**Which of the crystals that contain oxygen has the wanted band gap**

The task: among 9 crystals that contain oxygen, find a crystal with a band gap of 4.120 eV, within 0.090 eV. VASP with HSE06 calculates one candidate after another. The crystal structures come from an earlier relaxation with PBEsol.

Each candidate comes with a known mean atomic mass, as listed below:

```
candidate,structure,mean atomic mass (u)
Sc2TiSiO7,Cm,25.26
KLi2AsO4,I-42m,23.99
Sr3ZrHf2O9,P4/mmm,57.00
ZrSi3O8,C2,25.29
Hf2GeSnO8,Cmm2,56.36
HfSnO4,I4_1/amd,60.20
Mg2ZnCdO4,Cm,36.30
Ba3Ge2B6O16,P-1,32.52
HfTiO4,P-4m2,48.39
```

Earlier results for crystals that contain oxygen guide the search. In these crystals, the band gap is mostly smaller when the mean atomic mass is higher.

A first calculation for Sr3ZrHf2O9 yields 5.079 eV. The result lies above the target. We therefore turn to HfSnO4, whose mean atomic mass of 60.20 u is higher, and obtain 4.122 eV. With this result, the search has found the crystal it needs.